Matching a wanted volume per atom among crystals that contain tin

To find a volume per atom of 12.06 Å³, within 0.70 Å³, among 14 crystals that contain tin, we calculate the volume per atom of single candidates in turn, with SevenNet-l3i5 in SevenNet.

The following table gives the mean atomic mass of all candidates, known before the search begins.

| candidate | structure | mean atomic mass (u) |
|---|---|---|
| ZrSn2Pb3O9 | Amm2 | 73 |
| TiSnPb2O6 | R3m | 68 |
| CaSn3 | Cu3Au type | 99 |
| Ca2TiSnO6 | Amm2 | 34 |
| CoSn | R-3m | 89 |
| Zr2HfSn3O9 | Cmmm | 57 |
| Ba3Nb2SnO9 | P-3m1 | 57 |
| Si5SnC6 | Cm | 28 |
| RuSnPb2O6 | P4/mmm | 73 |
| Si2Ge3Sn3 | P3m1 | 79 |
| CoCu3Sn4 | P-3m1 | 91 |
| MgZnSnO4 | Imma | 39 |
| SrCaSn2Se6 | Imm2 | 84 |
| Cu2HgSnTe4 | Fmm2 | 120 |

For crystals that contain tin, earlier results suggest that mean atomic mass and volume per atom mostly rise together. A candidate with a higher mean atomic mass is therefore likely to have a larger volume per atom, and we choose accordingly.

1. The first candidate is Cu2HgSnTe4, and its volume per atom comes out as 31.20 Å³.
2. Too high, then, and so the next candidate should have a lower mean atomic mass. We take Ba3Nb2SnO9 (57 u) and find 16.12 Å³.
3. By a straight-line estimate, we want a mean atomic mass of about 40 u. The remaining candidate closest to this is MgZnSnO4, at 39 u, and it gives 11.86 Å³.

This value is within the tolerance, so this crystal is the one we wanted.